Dependence of the volume per atom of TiSiC2 (P3m1) on biaxial strain in the (0001) plane

At what biaxial strain in the (0001) plane does the volume per atom of TiSiC2 (P3m1) come to 11.72 Å³, within 0.02 Å³? Calculations with PBE+D2 in ABINIT answer this. The runs are restricted to -0.75, 0, +0.75 and +1.5 %.

The search starts at -0.75 %, with 11.57 Å³. With the current value too low, the search moves to +0.75 %, because stretching a crystal usually gives it more volume. This setting gives 11.75 Å³.

The target lies between the results at -0.75 % and +0.75 %, so 0 % is tried next, giving 11.66 Å³. No available setting reaches the target of 11.72 Å³. The neighbouring settings 0 % and +0.75 % give results on either side of it, but neither lies within the tolerance. The closest is +0.75 %, with 11.75 Å³, and a straight line between the two results reaches the target at about +0.50 %.